The question addressed was which of 11 crystals that contain aluminium would have a formation energy of -0.91 eV/atom with a tolerance of 0.04 eV/atom. Calculations with PBE in VASP 6.6.1 were performed on one candidate at a time.

Earlier calculations had already provided the mean nearest-neighbour distance for each candidate, as shown below.

```
candidate          mean nearest-neighbour distance (Å)
Al6InSb7 (R3m)                                    2.71
ScAl2GaN4 (Cm)                                    1.93
LuAlGaN3 (Imm2)                                   2.10
Ti2AlCo (R3m)                                     2.58
Al6Co2Ni (P-3m1)                                  2.45
AlCl3 (Cmcm)                                      2.35
Al3P3N8 (R-3m)                                    1.76
SrCaAl7Ge (P4mm)                                  2.77
AlNiCu3 (R3m)                                     2.55
Al5W (P6_322)                                     2.76
Al2GaIn2As4P (Cm)                                 2.49
```

Earlier results for crystals that contain aluminium showed that those with a larger mean nearest-neighbour distance mostly had a higher formation energy, and this guided the choice of candidates. The first candidate was Al6Co2Ni, whose formation energy came out as -0.35 eV/atom. To lower the result, a candidate with a smaller mean nearest-neighbour distance was selected, namely LuAlGaN3 (2.10 Å). It gave -0.91 eV/atom. The value agreed with the target of -0.91 eV/atom, so this crystal was taken as the one sought.